# Finding the thickness of a film with (100) faces that gives CaGaN (P4/nmm) a chosen mean nearest-neighbour distance

For CaGaN (P4/nmm), we look for the thickness of a film with (100) faces that gives a mean nearest-neighbour distance of 1.9881 Å, to within 0.0008 Å. Each run is a PBEsol calculation in VASP. Only the settings 3.5, 5.3, 7.1 and 8.8 Å are open to calculation, and no values in between can be tried.

We begin at 3.5 Å and obtain 1.9472 Å. An extreme setting was used first, and it produced a value below what we want. The search can only go one way from there. The next run, with 5.3 Å, gives 1.9885 Å. This result lies within the tolerance, which completes the search.